# Which of the crystals that contain iron has the wanted volume per atom

To find which of 10 crystals that contain iron had a volume per atom of 10.81 Å³ (tolerance 0.30 Å³), I calculated the volume per atom candidate by candidate using the unnamed plane-wave code with LDA.

Each candidate's mean atomic mass was known in advance and is given here.

```
candidate    structure  mean atomic mass (u)
Al3Fe5            Cmmm                  45.0
FeCu3Se2S2       P-42m                  58.6
LaFeAsS         P4/nmm                  75.4
V3Fe3Co2         P-4m2                  54.8
Fe3CoPd8          P2/m                  89.8
LaFeAsO         P4/nmm                  71.4
FePt3       Cu3Au type                 160.3
FeCo2Si        Heusler                  50.4
TiFe2         P6_3/mmc                  53.2
Fe3Co4            R-3m                  57.6
```

Earlier results for crystals that contain iron showed that those with a higher mean atomic mass mostly had a larger volume per atom, so I used that to guide the choice. First I calculated FePt3. Its volume per atom was 14.00 Å³. Since the value was too high, I went for Fe3CoPd8, with a lower mean atomic mass of 89.8 u. It came out at 13.24 Å³. That was too high, so I took a crystal with a lower mean atomic mass next: LaFeAsO, with a mean atomic mass of 71.4 u. It gave 16.24 Å³. The step to LaFeAsO led away from the target, against expectation, so the mean atomic mass did not tell the whole story. The search continued. Since the value was too high, I went for Al3Fe5, with a lower mean atomic mass of 45.0 u. It came out at 10.79 Å³. That was within the tolerance of the target, so this crystal was the one I was looking for.